Finding the biaxial strain in the (010) plane that gives Co2GeSeS2 (P2_1) a target volume per atom

The task is to find the biaxial strain in the (010) plane at which Co2GeSeS2 (P2_1) has a volume per atom of 14.42 Å³, to within 0.06 Å³. The calculations use PBEsol in GPAW 26.7.0. Keep in mind that runs are possible only at -2.4, -1.2, 0, +1.2 and +2.4 %.

We begin with 0 %, which gives 14.04 Å³. At this point the value is too low. Recall that stretching a crystal usually gives it more volume. Following this, we move to +2.4 %, which gives 14.60 Å³. A straight line through the last two runs reaches the target at about +1.6 %. The nearest setting available is +1.2 %, and it gives 14.31 Å³. Here the search ends without a match. The results for +1.2 % and +2.4 % lie on either side of 14.42 Å³, and both are outside the tolerance. The better of the two is +1.2 %, at 14.31 Å³. Linear interpolation puts the target at about +1.7 %.